Among 11 crystals that contain antimony, a crystal is sought whose effective hole mass is 0.804 mₑ ± 0.030 mₑ. Candidates are calculated one by one with GLLB-SC in GPAW. Before the calculations reported here, each structure was relaxed using PBE+D3(BJ). Earlier calculations give the following values of band gap for the candidates.

```
candidate	structure	band gap (eV)
Sb2Se3	Pnma	1.5
Bi3SbTe4Se2	Cm	0.7
Sb4Te4SeS	Cm	0.5
Bi2Sb2Te4SeS	Cm	0.7
Bi2Sb2Te5Se	Pm	0.5
Bi3SbTe4Se2	Pm	0.4
Sb2Te2S	R3m	0.7
Bi3SbTe3S3	Pm	0.6
Sb2IBrO2	P4mm	2.4
TaSbCl8	Cmmm	2.1
SbI3	R-3	3.1
```

Rule from earlier results, limited to crystals that contain antimony: a larger band gap mostly goes with a larger effective hole mass. This rule guides the choice. Calculation begins with Bi2Sb2Te4SeS, which gives 0.110 mₑ. Too low. Next: TaSbCl8, with a larger band gap (2.1 eV). Result: 0.821 mₑ. The tolerance is met, and this crystal is the one looked for. The search took two runs.